Screening crystals of space group P3m1 that contain arsenic for a target formation energy

Which of 8 crystals of space group P3m1 that contain arsenic has a formation energy of -0.1436 eV/atom, within 0.0200 eV/atom? The formation energy is calculated for one candidate at a time, with PBE+D3(BJ) in CP2K. Earlier calculations give the volume per atom of each candidate. The table lists these values.

```json
[
  {"candidate": "In3AsP2", "volume per atom (Å³)": 26.7},
  {"candidate": "GeSnAs2", "volume per atom (Å³)": 29.6},
  {"candidate": "In3As2P", "volume per atom (Å³)": 27.8},
  {"candidate": "AlGa2As3", "volume per atom (Å³)": 23.1},
  {"candidate": "Al3As2P", "volume per atom (Å³)": 21.9},
  {"candidate": "Ga3As2P", "volume per atom (Å³)": 22.1},
  {"candidate": "GaIn2Sb2As", "volume per atom (Å³)": 31.2},
  {"candidate": "GePbAs2", "volume per atom (Å³)": 30.2}
]
```

Among crystals of space group P3m1 that contain arsenic, a larger volume per atom mostly goes with a higher formation energy. This follows from earlier results and guides the search.

We start with In3AsP2, which gives -0.2059 eV/atom. The result is below the target. The next choice is In3As2P, with a larger volume per atom of 27.8 Å³. It gives -0.1884 eV/atom. Joining the last two results by a straight line points to a volume per atom near 30.6 Å³. GePbAs2 is nearest among those left, with 30.2 Å³, and gives 0.1334 eV/atom. Too high. A crystal with a smaller volume per atom is next. GeSnAs2 has 29.6 Å³ and gives 0.0892 eV/atom. The search is complete, and it found nothing. Following the search rule, the wanted crystal should have a volume per atom from 27.8 Å³ to 29.6 Å³. Not one of the untried candidates lies in this span. Over four runs, the closest value was -0.1884 eV/atom, for In3As2P.